Search over pressure for a target density in Re3B (Cmcm)

For Re3B (Cmcm), the pressure was sought at which the density equalled 19.54 g/cm³ to within 0.03 g/cm³. All runs used r2SCAN in the unnamed plane-wave code. Runs were possible only at 0, 3, 6 and 9 GPa.

The first run, at 0 GPa, gave 19.19 g/cm³. It was known that pressure raises the density. As the current value was too low, the search moved to 3 GPa, which gave 19.34 g/cm³.

A linear estimate from the last two results put the target at about 7.0 GPa. The run was made at 6 GPa, the closest setting, and gave 19.48 g/cm³. The step had not gone far enough. Going on to 9 GPa gave 19.62 g/cm³. No setting met the tolerance. The target of 19.54 g/cm³ lay between the results for the neighbouring settings 6 GPa and 9 GPa, but neither result was close enough. The closest was 6 GPa, with 19.48 g/cm³. Linear interpolation between the two put the target at about 7.3 GPa.